Locating a wanted Young's modulus among crystals that contain hafnium

Among 13 crystals that contain hafnium, the aim is to find a crystal with a Young's modulus of 437.8 GPa, within 10.0 GPa. The calculations use r2SCAN+D3(BJ)-ATM in the unnamed plane-wave code and treat one candidate at a time.

Earlier calculations provide the volume per atom for every candidate, as listed in the table.

<table>
<tr><th>candidate</th><th>volume per atom (Å³)</th></tr>
<tr><td>Ba2ZrHfO6 (P4/mmm)</td><td>14.6</td></tr>
<tr><td>HfSi3O8 (P2/m)</td><td>8.9</td></tr>
<tr><td>HfTiS4 (P-3m1)</td><td>21.0</td></tr>
<tr><td>KLaHf2O6 (P4/mmm)</td><td>13.8</td></tr>
<tr><td>ZrHf3N4 (Cmmm)</td><td>11.6</td></tr>
<tr><td>HfO2 (rutile)</td><td>12.5</td></tr>
<tr><td>Hf3TiN4 (Cmmm)</td><td>11.1</td></tr>
<tr><td>HfSiGeSnO8 (Imm2)</td><td>10.4</td></tr>
<tr><td>SrCaHf2O6 (Cmmm)</td><td>13.3</td></tr>
<tr><td>HfSiO4 (Cmmm)</td><td>10.1</td></tr>
<tr><td>ZrHfO4 (Cmmm)</td><td>12.7</td></tr>
<tr><td>Hf3MoN4 (Cmmm)</td><td>11.2</td></tr>
<tr><td>ZrHfO4 (Pmmn)</td><td>11.1</td></tr>
</table>

Since earlier results for crystals that contain hafnium show that those with a larger volume per atom mostly have a lower Young's modulus, the volume per atom of each candidate offered a guide to where its Young's modulus would lie.

The first result is that of SrCaHf2O6: 263.3 GPa.

With the value too low, a candidate with a smaller volume per atom follows. HfSiO4, whose volume per atom is 10.1 Å³, gives 367.8 GPa.

The result lies below the target. The next candidate therefore has a smaller volume per atom: HfSi3O8, at 8.9 Å³, which gives 444.2 GPa.

The search ends here, as this crystal is the one that was looked for.